Target: a density of 6.819 g/cm³ for Mn2Al (I4/mmm), within 0.008 g/cm³, to be reached by adjusting the biaxial strain in the (110) plane. Runs use HSE06 in the unnamed plane-wave code. We can run at -1, -0.5, 0, +0.5 and +1 %, nothing in between.

At 0 % the result is 6.784 g/cm³. Next run: -1 %, chosen because the value is too low and stretching a crystal usually lowers its density. It gives 6.857 g/cm³. Following a straight line through the last two runs, about -0.48 % should hit the target. At -0.5 %, the nearest setting available, the result is 6.816 g/cm³. Close enough to 6.819 g/cm³, and the search stops here.

All runs above, in order of execution:

<table>
<tr><th>strain (%)</th><th>density (g/cm³)</th></tr>
<tr><td>0</td><td>6.784</td></tr>
<tr><td>-1</td><td>6.857</td></tr>
<tr><td>-0.5</td><td>6.816</td></tr>
</table>